This search looks through 9 crystals that contain tin for a minimum direct gap of 2.485 eV, within 0.100 eV. I ran G0W0@PBE calculations in VASP for one candidate after another. I took the structures from an earlier relaxation at the PBEsol level.

I list the candidates with their mean atomic mass, which was available before the search.

| candidate | structure | mean atomic mass (u) |
|---|---|---|
| SiSnC2 | P-4m2 | 42.7 |
| Si2Sn | I-4m2 | 58.3 |
| Si3SnC4 | P-43m | 31.4 |
| Ca2TiSnO6 | Fm-3m | 34.3 |
| SnSiO4 | Cmmm | 35.1 |
| CaSnS2 | R-3m | 55.7 |
| ZrPdSn | half-Heusler | 105.5 |
| SnO2 | Pbcn | 50.2 |
| SnC3O8 | C2 | 23.6 |

Among crystals that contain tin, earlier results indicate that a higher mean atomic mass usually comes with a smaller minimum direct gap. This tells me which candidate to try.

1. Starting candidate: Si2Sn, result 0.721 eV.
2. To bring the value up, I picked Si3SnC4, with a lower mean atomic mass (31.4 u), and got 2.473 eV.

That matches the target of 2.485 eV within the tolerance, so this is the crystal I was after.